## Adjusting share of As replaced by P to reach a specified volume per atom in Ga2SbAs (P3m1)

Target: a volume per atom of 26.749 Å³ (tolerance 0.080 Å³) for Ga2SbAs (P3m1), to be reached by adjusting the share of As replaced by P. Method PBE, code SIESTA 5.4.2. Calculations are limited to 0, 33.3, 66.7 and 100 %.

Starting at 0 % gives 27.409 Å³.

Too high at the extreme setting, so the next run moves inward. At 66.7 % the result is 26.278 Å³.

The last two results, joined by a straight line, reach the target at about 39 %. At 33.3 %, the nearest available setting, the result is 26.804 Å³.

That meets the target of 26.749 Å³. Search complete.